Searching among crystals that contain silicon for a given elastic constant C33

We search 12 crystals that contain silicon for an elastic constant C33 of 99 GPa, allowing a deviation of 9 GPa. The calculations, one candidate at a time, use PET-OMat-S in UPET 0.3.1. From earlier calculations we know the volume per atom of each candidate, and these values are collected in the table that follows.

```
candidate    structure  volume per atom (Å³)
TiFe6Si6        P6/mmm                  12.0
TaSiC2           P-6m2                  12.0
TaSi2BiO8        I-4m2                  11.8
LiFe6Si4          R-3m                  11.8
Si5PbN8            I-4                  10.9
Mn2GaAg4Si        R-3m                  16.4
ZrSi6C7          I-4m2                  11.3
Ni3Ir3Si2Ge        P-6                  12.8
Si3Ge5Pb3C        P3m1                  24.9
Ni7RuSi4         P-3m1                  11.2
CoNi2W2Si4        P3m1                  14.2
Fe2SiGe          P-6m2                  13.7
```

The choice of candidates is guided by earlier results for crystals that contain silicon, in which a larger volume per atom mostly comes with a lower elastic constant C33.

The calculation for Ni7RuSi4, our first candidate, yields 314 GPa. Since we are above the target, the next candidate should have a larger volume per atom. We choose Mn2GaAg4Si, whose volume per atom is 16.4 Å³, and get 158 GPa. The result lies above the target. Following the rule of thumb, we pick a crystal whose volume per atom is larger, namely Si3Ge5Pb3C (24.9 Å³), and obtain 96 GPa. This is the crystal we wanted, found after three runs.